# Finding the thickness of a film with (11-20) faces at which InHgPSe (R3m) reaches a target band gap

At which thickness of a film with (11-20) faces does the band gap of InHgPSe (R3m) reach 0.80 eV, within 0.02 eV? We answer this with BEEF-vdW calculations in VASP. We did not relax the structures again. They had been relaxed with HSE06 before. The choice is limited to 6.3, 8.4, 10.5 and 12.6 Å. A run at a setting in between is not possible.

At 12.6 Å, the first run gives 0.72 eV. We started at an extreme setting. The value there is too low. This leaves settings on one side only. Next comes 10.5 Å, with a result of 0.80 eV. The value matches 0.80 eV within the tolerance, and no further run is needed.